The share of Sc replaced by Y at which the formation energy of Sc3AlInN5 (Imm2) reaches −1.2114 eV/atom, within 0.0100 eV/atom, is determined from SevenNet-l3i5 calculations performed with SevenNet. Only the settings 0, 33.3, 66.7 and 100 % were accessible to the calculations.

The first run, at 100 %, gives −1.0634 eV/atom.

The value from the first run at an extreme setting was found to be too high, which left settings on one side only. 66.7 % was taken next and gave −1.1277 eV/atom.

Linear estimation based on the last two runs gives a setting of about 23 %. The run at 33.3 %, the closest available, results in −1.2060 eV/atom.

With this value, the target of −1.2114 eV/atom is reached within the tolerance after three runs, and the search was stopped.

The following table gives all runs described above, in the sequence in which they were carried out.

| share replaced (%) | formation energy (eV/atom) |
|---|---|
| 100 | −1.0634 |
| 66.7 | −1.1277 |
| 33.3 | −1.2060 |